## Adjusting the share of Be replaced by Mn until BeSe (zinc blende) has the wanted maximum atomic spin moment

At what share of Be replaced by Mn does BeSe (zinc blende) reach a maximum atomic spin moment of 4.486 μB, to within 0.006 μB? I run HSE03 calculations in VASP to answer that. These values use structures that I first relax with r2SCAN. I can run the calculations at 25, 50, 75 and 100 % and at no other settings.

At 100 %, the first run comes out at 4.551 μB.

The first run was made at an extreme of the available settings, and the value obtained was too high. Only the settings on one side therefore remain, and 50 % is taken next. It gives 4.484 μB.

It falls within the tolerance, which ends the search after two runs.